To find the share of As replaced by P at which ZnSnAs2 (I-42d) has a formation energy of -0.1592 eV/atom, within 0.0020 eV/atom, a series of PBEsol calculations was run in the unnamed code. Runs can be performed at 0, 25, 50, 75 and 100 %, and at no settings in between.

At 0 %, the first calculation gives a value of -0.1502 eV/atom. The opening run sat at one end of the available settings, and the value it produced was too high. The remaining candidates all lie on one side, so 50 % comes next. Its result is -0.1679 eV/atom. From the last two runs, a linear estimate puts the target at about 25 %. The closest setting available is 25 %, and there the result is -0.1580 eV/atom. Since this falls within the tolerance, the search is finished.

Each run mentioned above appears in the table that follows, in the order in which it was performed.

| share replaced (%) | formation energy (eV/atom) |
|---|---|
| 0 | -0.1502 |
| 50 | -0.1679 |
| 25 | -0.1580 |